The question here is which strain along [001] under uniaxial stress brings the transverse strain of TiO2 (P4_2/mnm) to 0.658 %, with a tolerance of 0.070 %. The runs were done with PBE in SIESTA. Keep in mind that runs can be done only at -2, -1, +1 and +2 %.

The first run, at +2 %, gives -0.706 %. Because a crystal that is stretched in one direction usually shrinks across it, a value that is too low calls for -1 % next. This run gives 0.345 %. A straight line through the last two runs reaches the target at about -1.9 %. The nearest available setting is -2 %, which gives 0.686 %. This meets the target of 0.658 % within the tolerance, so no further runs are needed. In total the search took three runs.